Screening crystals that contain oxygen for a target minimum direct gap

Among 10 crystals that contain oxygen, I'm looking for one whose minimum direct gap comes to 4.268 eV, within 0.100 eV. Method: r2SCAN in VASP 6.6.1, one candidate per run. We already have the formation energy for all candidates from earlier calculations:

```
candidate    structure  formation energy (eV/atom)
ZnPtO3            Cmcm                      -0.943
K2TaNbO6          P4mm                      -2.887
NaYCo4O8         F-43m                      -1.801
RbZn2BBr2O3        R32                      -1.982
Ba4SrSn5O15     P4/mmm                      -2.496
ScTaPb2O6         C2/m                      -2.629
SrHfO3            R-3c                      -3.747
ZrHfSn2O6       P4/mmm                      -2.577
Sr6ZrO8          Fm-3m                      -3.203
MgSiSnO5          Amm2                      -2.398
```

Guide for the choice: in earlier results for crystals that contain oxygen, those with a higher formation energy mostly have a smaller minimum direct gap. Starting with K2TaNbO6, the calculated minimum direct gap is 2.830 eV. The result is below the target, so the next candidate should have a lower formation energy. SrHfO3 has -3.747 eV/atom and comes out at 4.793 eV. A straight line through the last two results puts the target at a formation energy of about -3.517 eV/atom. Among the remaining candidates, Sr6ZrO8 comes nearest, at -3.203 eV/atom. It gives 4.316 eV. This result fits, so this crystal is the answer and the search ends.